### Finding the strain along [0001] under uniaxial stress that gives Re (P6_3/mmc) a chosen volume per atom

For Re (P6_3/mmc), we look for the strain along [0001] under uniaxial stress at which the volume per atom equals 14.824 Å³ within 0.010 Å³. Each run uses PET-MAD-S 1.6 in UPET 0.3.1. Our calculations admit no settings other than 0, +1, +2 and +3 %.

At +3 %, the starting point, the calculation yields 14.996 Å³. The value so far is too high. Since stretching a crystal usually gives it more volume, the next run moves to +1 %, which gives 14.829 Å³. The value falls within the tolerance, which concludes the search.